Suppose we want the lattice parameter c of GdBi2IO4 (P4/mmm) to be 9.24 Å, within 0.03 Å. At which pressure does this happen? We find out through calculations with PET-OMat-S, run in UPET. Only 0, 2, 4 and 6 GPa are available as settings for the runs, and any answer must be chosen from among them.

A first run at 0 GPa gives us 9.76 Å. With a value that is too high, we can use what physics tells us to pick the next setting. In this case pressure usually shortens the lattice parameters, which points toward 2 GPa, and that setting gives 9.57 Å. The last two runs define a straight line that crosses the target at around 5.5 GPa. At 6 GPa, the closest setting to that, the result is 9.22 Å. The result lies within the tolerance, which means the search is finished. Reaching 9.24 Å took three runs.